Sought is the biaxial strain in the (10-10) plane at which BaAlSiH (P3m1) has a maximum zone-centre phonon frequency without LO shift of 1227.7 cm⁻¹, within 0.4 cm⁻¹. Calculations with PET-OMAD-S+D3(BJ) in UPET are used. The settings available for runs are limited to 0, +1, +2 and +3 %.

The first run, at +2 %, gives 1224.3 cm⁻¹. The value is too low. To find which way to go, a run at +1 % is made, giving 1226.6 cm⁻¹. The last step went the right way but not far enough, so 0 % is tried next. It gives 1227.9 cm⁻¹. With this, 1227.7 cm⁻¹ is matched within the tolerance after three runs, and the search is closed. From interpolation between the runs, about +0.15 % would give exactly 1227.7 cm⁻¹.

For reference, the runs are tabulated below in the order of execution.

```json
[
  {"strain (%)": 2, "max. phonon at Γ, no LO shift (cm⁻¹)": 1224.3},
  {"strain (%)": 1, "max. phonon at Γ, no LO shift (cm⁻¹)": 1226.6},
  {"strain (%)": 0, "max. phonon at Γ, no LO shift (cm⁻¹)": 1227.9}
]
```